Calculations with MS-PBEl in VASP 6.6.1 are made, one candidate after another, to find which of 11 crystals that contain niobium reaches a density of 7.33 g/cm³ within 0.20 g/cm³.

Known in advance for all candidates is the mean atomic mass, as listed here:

| candidate | structure | mean atomic mass (u) |
|---|---|---|
| NbO2 | Pa-3 | 41.63 |
| NbS | rock salt | 62.48 |
| Nb2CoSi2 | Immm | 60.18 |
| Nb2CuSi2 | Immm | 61.11 |
| Nb2SeS | Pmm2 | 74.21 |
| ScNbO4 | Cmmm | 33.64 |
| NbS | I4_1md | 62.48 |
| Ta2NbCN2 | Pm | 82.47 |
| NbVN2 | P3m1 | 42.97 |
| NbB2 | P6/mmm | 38.18 |
| NbAu2 | P6/mmm | 162.28 |

For crystals that contain niobium, previous results indicate that the density is mostly higher where the mean atomic mass is higher. The choice of the next candidate is based on this trend. The search begins with NbS (I4_1md). Its density is calculated to be 6.70 g/cm³. Being too low, this result points to a crystal with a higher mean atomic mass. The choice falls on Nb2SeS (74.21 u), which yields 7.41 g/cm³. Since this result is within the tolerance, the crystal in question is the one looked for.